Here the target is a basal-plane thermal expansion coefficient at 300 K of 2.4 ×10⁻⁶/K for AlN (wurtzite), within 0.1 ×10⁻⁶/K, and the quantity we vary is the pressure. Calculations are done with PBEsol in VASP. Keep in mind that calculations are available only at 0, 5, 10, 15 and 20 GPa, so the answer has to be one of these settings.

The calculation at 5 GPa comes out at 2.8 ×10⁻⁶/K. Too high. To learn which direction helps, we make a second run at 0 GPa and obtain 3.2 ×10⁻⁶/K. A straight line through the last two runs reaches the target at about 10.0 GPa. The nearest available setting is 10 GPa, which gives 2.5 ×10⁻⁶/K. That is close enough to the target of 2.4 ×10⁻⁶/K, and the search ends after three runs.